At what biaxial strain in the (110) plane does the volume per atom of Mg2ZnCdO4 (P4/mmm) come to 10.90 Å³, within 0.03 Å³? Calculations with MACE-MPA-0 in MACE answer this. The available settings are limited to -2, -1, 0, +1 and +2 %.

The first calculation is done at 0 %. It comes out at 11.03 Å³.

Our current value is too high, and stretching a crystal usually gives it more volume. The search therefore moves to -1 %, which gives 10.90 Å³.

The result is close enough to the target, so we are done after two runs.